# Search among crystals of four elements for a crystal with a specified effective hole mass

To identify a crystal with an effective hole mass of 0.34 mₑ (tolerance 0.08 mₑ) among 15 crystals of four elements, PBEsol calculations were run in Quantum ESPRESSO for one candidate at a time.

Values of the band gap from earlier calculations are given for all candidates in the table that follows.

| candidate | band gap (eV) |
|---|---|
| MgPbSeS (P3m1) | 0.979 |
| Ca2TiSnO6 (Pmm2) | 2.805 |
| Be4CdSe3S2 (I-4m2) | 1.966 |
| K2Hg3Sn2S8 (C2) | 1.268 |
| MgZn2CdO4 (I-42m) | 0.806 |
| ZrHf2TiO8 (I-4) | 3.450 |
| Zn3TeSeS (P3m1) | 0.346 |
| Rb4TiPtCl12 (P-3m1) | 1.804 |
| SrMg2AsP (P3m1) | 1.273 |
| Mg2Ag2CS (P4mm) | 0.356 |
| SiGeAs2O (P2_1) | 0.630 |
| Al3Ga2In2P7 (I-4m2) | 1.464 |
| Mg2ZnCd5O8 (Cm) | 0.428 |
| ZrHfTi2O8 (Imm2) | 2.373 |
| La2ZrPbO6 (R32) | 1.778 |

Among crystals of four elements, earlier results showed that the effective hole mass was mostly larger where the band gap was larger, and candidates were chosen accordingly. Starting with MgZn2CdO4, we obtained 0.51 mₑ. The next candidate, Mg2ZnCd5O8, was chosen for its smaller band gap of 0.428 eV, because the previous value was too high. It gave 0.43 mₑ. The result was too high, so a crystal with a smaller band gap was chosen next: Zn3TeSeS, with a band gap of 0.346 eV. It gave 0.21 mₑ. The result was too low, so a crystal with a larger band gap was chosen next: Mg2Ag2CS, with a band gap of 0.356 eV. It gave 0.27 mₑ. This crystal met the requirement, and the search ended after four runs.